## Identifying a crystal with a given effective hole mass among crystals with the zinc-blende structure

We search 10 crystals with the zinc-blende structure for one with an effective hole mass of 0.13 mₑ within 0.02 mₑ, calculating effective hole mass with GLLB-SC in GPAW for one candidate at a time. Input structures were relaxed with r2SCAN in a separate step.

The band gap of the candidates, known from previous calculations, is listed below.

| candidate | band gap (eV) |
|---|---|
| CuCl | 2.54 |
| BeTe | 3.18 |
| GaP | 2.54 |
| CuBr | 2.14 |
| ZnTe | 1.96 |
| CdSe | 1.38 |
| CuI | 2.61 |
| SiSn | 0.98 |
| AlAs | 2.51 |
| SnC | 1.12 |

The selection is guided by earlier results for crystals with the zinc-blende structure: in these, band gap and effective hole mass mostly increase together. Starting with AlAs, the effective hole mass is 0.29 mₑ. The next candidate, CuBr, has a smaller band gap of 2.14 eV, chosen because the last result was too high. Its result is 0.59 mₑ. The rule of thumb fails for CuBr, showing that band gap is an incomplete guide. Further candidates are evaluated. Since the result is too high, the next candidate has a smaller band gap. SiSn, with 0.98 eV, gives 0.11 mₑ. This crystal meets the criterion. The search ends after three runs.